# Finding a crystal with a set effective hole mass among crystals of space group R-3m

Among 11 crystals of space group R-3m, we look for one with an effective hole mass of 0.802 mₑ, to within 0.030 mₑ. Calculations use LDA in SIESTA, one candidate per run.

We start from the minimum direct gap of each candidate, known from earlier calculations:

```
candidate  minimum direct gap (eV)
HfIN                          2.05
CaAs2C                        0.51
LiYTe2                        1.89
RbBiS2                        1.62
CaP2C                         0.51
SiSn3S8                       0.82
MgPbS2                        1.36
ZrNCl                         2.06
HgPb3S4                       0.46
LiAgCl2                       3.11
CdPbS2                        1.08
```

For crystals of space group R-3m, earlier results show that the effective hole mass is mostly larger where the minimum direct gap is larger. We let this guide the search.

We start with CaP2C. Its effective hole mass comes out as 0.153 mₑ. That's too low, so next is a crystal with a larger minimum direct gap: LiAgCl2, at 3.11 eV. It gives 0.876 mₑ. The last value is too high. A smaller minimum direct gap points to HfIN, at 2.05 eV, which gives 0.506 mₑ. Because the result is too low, ZrNCl is calculated next. Its minimum direct gap of 2.06 eV is larger, and it yields 0.817 mₑ. That matches the target within the tolerance. This crystal is the one we were looking for.